## Which thickness of a film with (110) faces gives AlAs (zinc blende) the desired minimum direct gap

Target: a minimum direct gap of 0.580 eV for AlAs (zinc blende), within 0.050 eV. Setting: thickness of a film with (110) faces. Method: RPBE in VASP. Structural relaxation was done separately, with PBEsol. Calculations are available only at 6, 10, 14.1 and 18.1 Å.

We start at 10 Å. This gives 1.307 eV.

This is too high. One run does not show which way to go. A second run at 6 Å gives 0.574 eV. The run at 6 Å gives 0.574 eV and meets the target.